Dependence of the band gap of InAlN2 (P3m1) on biaxial strain in the (10-10) plane

The aim was to find the biaxial strain in the (10-10) plane at which the band gap of InAlN2 (P3m1) reached 1.012 eV, within 0.004 eV. This was determined by calculations with PBEsol in VASP. Only the settings -3.6, -2.4, -1.2 and 0 % were accessible to the calculations.

A first calculation was carried out at 0 % and gave 0.932 eV. Because the opening run sat at an extreme of the range and its result fell short of the target, the search continued from the one side left open. Setting -1.2 % was tried next and yielded 0.973 eV. A linear estimate from the last two runs placed the target near -2.3 %. The run was made at the closest available setting, -2.4 %, and gave 1.000 eV. Although the previous step moved towards the target, it fell short, and a run at -3.6 % followed. The result was 1.014 eV. The value was within the tolerance, so the search concluded after four runs.